Search among 16 crystals that contain nickel for one with a formation energy of -1.7066 eV/atom, with a tolerance of 0.0600 eV/atom. The formation energy of each candidate is calculated in turn, with PBEsol in VASP.

Known mean nearest-neighbour distances of the candidates, taken from earlier calculations:

| candidate | structure | mean nearest-neighbour distance (Å) |
|---|---|---|
| Al4Co2NiIr | Pmm2 | 2.4593 |
| NiIr7 | C2/m | 2.6728 |
| FeCo3Ni3Pd | P-4m2 | 2.4621 |
| Mn4Ga5Ni | P4/mmm | 2.5689 |
| Li2CoNiO4 | I-4m2 | 1.9035 |
| CoNi2PdPt | Pm | 2.5264 |
| Ti5NiSi2B | Amm2 | 2.3766 |
| CoNi | Imma | 2.4434 |
| Mg2Ni | antifluorite | 2.6297 |
| MnInNiAu | P-43m | 2.6099 |
| Al3Ni2Ru | P4/mmm | 2.5090 |
| LuNi2Ge2 | I4/mmm | 2.4640 |
| NiWO4 | P2/c | 1.8850 |
| Co2NiSi6 | C2/m | 2.2938 |
| FeNi3 | P4/mmm | 2.4560 |
| Ni3Pt3Sb2 | P-4m2 | 2.6971 |

Among crystals that contain nickel, a larger mean nearest-neighbour distance has mostly gone with a higher formation energy in earlier results, so the choice is made with that in mind. Starting with NiIr7, the result is 0.0214 eV/atom. Above target, so the next pick is Li2CoNiO4, whose mean nearest-neighbour distance, 1.9035 Å, is smaller. Result: -1.4104 eV/atom. With the value too high, NiWO4 comes next for its smaller mean nearest-neighbour distance of 1.8850 Å, and it gives -1.7243 eV/atom. Found it. This crystal meets the tolerance after three runs.